### Finding the pressure that gives GeSb2Te2Se2 (R-3m) the wanted volume per atom

Goal: find the pressure at which GeSb2Te2Se2 (R-3m) has a volume per atom of 26.67 Å³, give or take 0.05 Å³. Method: PBEsol in CP2K 2026.2. The runs are limited to the following settings: 0, 0.5, 1 and 2 GPa.

Run 1 at 0 GPa comes out at 26.94 Å³. Pressure lowers the volume per atom. Given that the value is too high, 1 GPa is the sensible next setting, and it gives 26.46 Å³.

A straight line through the last two runs reaches the target at about 0.56 GPa. The nearest available setting is 0.5 GPa, which gives 26.69 Å³. Close enough to the target of 26.67 Å³. Done after three runs.